For PbS (rock salt), I searched for the strain along [001] under uniaxial stress that gives a minimum direct gap of 0.26 eV within 0.01 eV, using PBE in Elk. All calculations use structures relaxed previously with PBEsol. Only -1.5, -0.75, 0, +0.75 and +1.5 % can be run, and nothing in between.

The initial calculation at −0.75 % gives 0.28 eV. Too high. With a single point the direction is unknown, so a second run at −1.5 %: 0.25 eV. That is close enough to 0.26 eV to be within the tolerance, so no further runs are needed.